## Matching a desired Fermi velocity within crystals of the NiAs type

To find which of 11 crystals of the NiAs type has a Fermi velocity of 3.406 ×10⁵ m/s within 0.200 ×10⁵ m/s, calculations with TPSS in VASP were carried out candidate by candidate. For all candidates, the mean atomic mass is known in advance, as listed below.

| candidate | mean atomic mass (u) |
|---|---|
| NiSe | 68.83 |
| NiBi | 133.84 |
| BiSb | 165.37 |
| CoS | 45.50 |
| NiAs | 66.81 |
| NbAs | 83.91 |
| AgPt | 151.48 |
| VS | 41.50 |
| NiS | 45.38 |
| TaS | 106.50 |
| GaP | 50.35 |

For crystals of the NiAs type, earlier results indicate that the Fermi velocity is mostly higher where the mean atomic mass is higher. This was taken into account when the candidates were chosen. The search was begun with AgPt, for which 8.508 ×10⁵ m/s was obtained. This result is too high, so a candidate with a lower mean atomic mass was taken next: NiS, with a mean atomic mass of 45.38 u. It gave 3.364 ×10⁵ m/s. Since the result corresponds to the target of 3.406 ×10⁵ m/s, this crystal was taken as the one sought.